Worked example: the strain along [100] under uniaxial stress at which Fe2CoNi3Pt2 (Pmmm) reaches a given mean nearest-neighbour distance

At what strain along [100] under uniaxial stress does the mean nearest-neighbour distance of Fe2CoNi3Pt2 (Pmmm) reach 2.593 Å, to within 0.001 Å? We answer this with calculations using MACE-MPA-0 in MACE 0.3.16. Only the settings -2.25, -1.5, -0.75 and 0 % can be computed. Intermediate values are not available.

At 0 % the calculation gives 2.599 Å. As the current value is too high and stretching a crystal usually moves its atoms apart, the search moves to -0.75 %. This gives 2.594 Å. The value is now close enough to 2.593 Å, and no further runs are needed.